At which biaxial strain in the (001) plane does the mean nearest-neighbour distance of La2AlFeO6 (C2/m) reach 2.0302 Å, within 0.0010 Å? Calculations with MACE-MPA-0 in MACE answer this question. For this search, the permitted settings are -1.2, 0, +1.2 and +2.4 % and no others.

The search begins at +2.4 %, which gives 2.0486 Å.

Because stretching a crystal usually moves its atoms apart, a value that is too high calls for a move toward +1.2 %. The run there gives 2.0399 Å.

From a linear estimate through the last two runs, the target lies at about -0.1 %. The closest setting, 0 %, gives 2.0307 Å.

With 2.0307 Å at 0 %, the target of 2.0302 Å is met after three runs.